# Finding a crystal with a chosen band gap among crystals that contain indium

Out of 14 crystals that contain indium, I looked for one with a band gap of 1.676 eV, within 0.100 eV. Each candidate was calculated in turn using HSE06+D3(BJ)-ATM in the unnamed plane-wave code. Before these calculations, the structures were relaxed using a different method, PBE.

For each candidate, the known mean atomic mass is shown in the table below.

```json
[
  {"candidate": "AlGaIn5N7", "structure": "R3m", "mean atomic mass (u)": 55},
  {"candidate": "AlIn3As2P2", "structure": "Pmm2", "mean atomic mass (u)": 73},
  {"candidate": "AlGaIn2O6", "structure": "Pm", "mean atomic mass (u)": 42},
  {"candidate": "AlGa4In3N8", "structure": "Pm", "mean atomic mass (u)": 48},
  {"candidate": "In2WO6", "structure": "P4_2/mnm", "mean atomic mass (u)": 57},
  {"candidate": "Ca2In2O5", "structure": "Ima2", "mean atomic mass (u)": 43},
  {"candidate": "Y2ScInN4", "structure": "R-3m", "mean atomic mass (u)": 49},
  {"candidate": "AlIn3P4", "structure": "Amm2", "mean atomic mass (u)": 62},
  {"candidate": "Y2AlGa2InN6", "structure": "P1", "mean atomic mass (u)": 45},
  {"candidate": "In4SbAs3", "structure": "P3m1", "mean atomic mass (u)": 101},
  {"candidate": "InCuSe2", "structure": "I-42d", "mean atomic mass (u)": 84},
  {"candidate": "GaInSb2", "structure": "R3m", "mean atomic mass (u)": 107},
  {"candidate": "MgZnAl3InO8", "structure": "Cm", "mean atomic mass (u)": 30},
  {"candidate": "Al3In2Sb5", "structure": "R3m", "mean atomic mass (u)": 92}
]
```

In earlier results for crystals that contain indium, the mean atomic mass and the band gap mostly move in opposite directions, with a higher mean atomic mass going with a smaller band gap, and this guided the choice.

The first candidate is InCuSe2, and its band gap comes out as 0.619 eV. Since the result is too low, I moved to In2WO6, whose mean atomic mass is lower at 57 u, and this gives 2.943 eV. Based on a straight line through the last two results, the mean atomic mass needed is about 72 u. The closest remaining candidate is AlIn3As2P2 (73 u), giving 1.133 eV. The last two results give a linear estimate of about 68 u for the mean atomic mass. Among those left, AlIn3P4 comes nearest at 62 u, and its result is 1.737 eV. This is within the tolerance, so this crystal is the one that was being looked for.